Calculations with PBEsol in CP2K 2026.2 are run on 10 crystals of space group P4/m in turn. The aim is a band gap of 2.000 eV. The tolerance is 0.090 eV.

The following table lists the mean atomic mass of the candidates, which is already known.

```
candidate,mean atomic mass (u)
Li2WSnO6,41.24
LuYB4C4,35.52
CaZrB4C4,22.26
CaHfB4C4,30.99
Li2HfWO6,47.22
CaTiB4C4,17.92
CaTaB4C4,31.23
Cs2SnPbCl6,80.44
Li2TaNbO6,38.37
Li2WSiO6,32.18
```

Among crystals of space group P4/m, a higher mean atomic mass mostly goes with a larger band gap. The search uses this to choose the next candidate. CaTiB4C4 is calculated first. It gives 0.000 eV. The value is too low. Li2HfWO6 is calculated next, because its mean atomic mass of 47.22 u is higher. The result is 2.207 eV. The linear estimate through the last two points is a mean atomic mass of about 44.47 u. No remaining candidate matches it exactly. Li2WSnO6 is nearest, at 41.24 u, and gives 2.131 eV. From the two latest results, a linear estimate puts the target at a mean atomic mass of 30.93 u. The next candidate is CaHfB4C4, whose mean atomic mass is 30.99 u. The calculation gives 0.000 eV. A linear estimate from the last two results points to a mean atomic mass of about 40.61 u. The closest remaining candidate is Li2TaNbO6, with 38.37 u. Its result is 1.998 eV. This crystal is the one that was looked for. The search ends here.